Target: volume per atom of 25.71 Å³ for MgSnTeSe (P4/mmm), within 0.03 Å³. Setting to vary: strain along [110] under uniaxial stress. Calculations with LDA in CP2K. Settings are limited to -1.5, -0.75, 0, +0.75 and +1.5 %. Other values cannot be run.

First calculation at 0 % gives 25.83 Å³. The result is too high. From physics, stretching a crystal usually gives it more volume. So the search goes to −0.75 %. It gives 25.71 Å³. Result at −0.75 % is 25.71 Å³. That meets 25.71 Å³. Stopping here.